### Tuning the mean nearest-neighbour distance of ZnS (P3m1) by shear strain between [1-100] and [11-20]

At which shear strain between [1-100] and [11-20] does ZnS (P3m1) have a mean nearest-neighbour distance of 2.352 Å? Tolerance 0.001 Å. Runs use PBE in VASP 6.6.1. Settings are limited to 0, +2.25, +4.5 and +6.75 %. Other values cannot be run.

Run 1, at 0 %, gives 2.358 Å.

The first run used the setting at one end of the range. Its value was too high. Only settings on one side are left, so +2.25 % is next. It gives 2.352 Å.

The result is within the tolerance. The search is finished after two runs.